We want to find the biaxial strain in the (001) plane at which the volume per atom of Ti2SiGe (Pmmm) reaches 15.432 Å³, within 0.010 Å³. To answer this, we run calculations with PET-OMat-S in UPET. Only the settings -0.5, 0, +0.5 and +1 % are open to us for calculations.

We start at 0 % and obtain 15.465 Å³. The current value is too high, and stretching a crystal usually gives it more volume. The next setting is therefore -0.5 %. It returns 15.397 Å³. The search ends here without a setting that works. Between -0.5 % and 0 % the result crosses 15.432 Å³, but both values fall outside the tolerance. Of the two, 0 % comes closest with 15.465 Å³. A straight line between them hits the target at roughly -0.24 %.